### Dependence of the maximum zone-centre phonon frequency without LO shift of ZrGeO4 (I4_1/a) on the biaxial strain in the (100) plane

Calculations with PBEsol, performed in the unnamed plane-wave code, are used to find the biaxial strain in the (100) plane at which ZrGeO4 (I4_1/a) has a maximum zone-centre phonon frequency without LO shift of 753 cm⁻¹, allowing a deviation of 2 cm⁻¹. Calculations are available only at the settings -1.6, -0.8, 0, +0.8 and +1.6 %.

A first calculation at 0 % gives a value of 766 cm⁻¹. The first result exceeds the target. To learn which way the value changes, a second run is made at −1.6 %, and it yields 783 cm⁻¹.

Moving the setting this way made the result worse, so the next run is placed on the other side, at +0.8 %, where it gives 759 cm⁻¹. A straight line through the last two runs reaches the target at about +1.40 %. The nearest available setting is +1.6 %, which gives 753 cm⁻¹. This is close enough to the target of 753 cm⁻¹, and the search stops.